For Sc4AlN5 (I4/mmm), the strain along [100] under uniaxial stress is sought that brings the uniaxial stress to 3.9 GPa, within 0.7 GPa, using SevenNet-l3i5+D3(BJ) calculations in SevenNet. Calculations are available only at -2, -1, +1 and +2 %.

At +2 %, the first run yields 7.0 GPa. It is known that more stretching needs more tensile stress. The value so far is too high, so the search continues with -1 %, which yields -3.8 GPa.

By a linear estimate the target lies at about +1.1 %. The run at +1 %, the nearest setting, gives 3.6 GPa. This matches the target within the tolerance. The search ends here, after three runs.